### Matching a required effective electron mass within crystals of space group I-4 that contain sulfur

An effective electron mass of 0.14 mₑ, to within 0.02 mₑ, is sought among 14 crystals of space group I-4 that contain sulfur. One candidate at a time is calculated with PBE in GPAW. The band gap of each candidate is known from earlier calculations and is listed in the following table.

```
candidate,band gap (eV)
Zn4TeSe2S,1.157
Li2ZnSnS4,2.138
AlGaCdS4,2.333
LiIn2CuS4,0.706
InCuGeS4,1.092
AlGaCu2S4,1.041
Cu2HgSiS4,0.631
Li2AlBS4,3.139
Al2HgS4,2.036
HfSnS4,1.414
Al2CuAgS4,1.545
GaInAg2S4,0.606
Al2CdS4,2.705
SiGeS4,2.320
```

Earlier results for crystals of space group I-4 that contain sulfur show that a larger band gap mostly goes with a larger effective electron mass. This is used to guide the choice of candidates. Starting with Li2AlBS4, the result is 0.46 mₑ. Since the result is too high, a smaller band gap is required. The candidate Al2HgS4 (2.036 eV) gives 0.25 mₑ. A straight line through the last two results puts the target at a band gap of about 1.458 eV. Of the remaining candidates, HfSnS4 comes nearest (1.414 eV) and gives 0.60 mₑ. With HfSnS4, the distance to the target increases, so the band gap cannot be the only relevant quantity. The search is carried on. Since the result is too high, a smaller band gap is required. The candidate GaInAg2S4 (0.606 eV) gives 0.11 mₑ. A straight line through the last two results puts the target at a band gap of about 0.655 eV. Of the candidates left, Cu2HgSiS4 comes nearest, at 0.631 eV. It gives 0.13 mₑ. This crystal is accordingly taken as the one that was looked for, and no further crystals are examined.